Using PBE in VASP 6.6.1, I looked for the biaxial strain in the (001) plane that brings the density of CaMnFeP2 (I-4m2) to 4.733 g/cm³, to within 0.009 g/cm³. Keep in mind that we can run it at -2, -1, 0, +1 and +2 %, and at no other setting.

At 0 %, the first calculation gave 4.777 g/cm³. The value so far is too high. Since stretching a crystal usually lowers its density, the next setting belongs on the side that corrects this, so I tried +1 %, which gives 4.727 g/cm³. This result is close enough to 4.733 g/cm³, so no further runs are needed. The search took two runs in total. Interpolating between the runs, exactly 4.733 g/cm³ would be reached at about +0.88 %.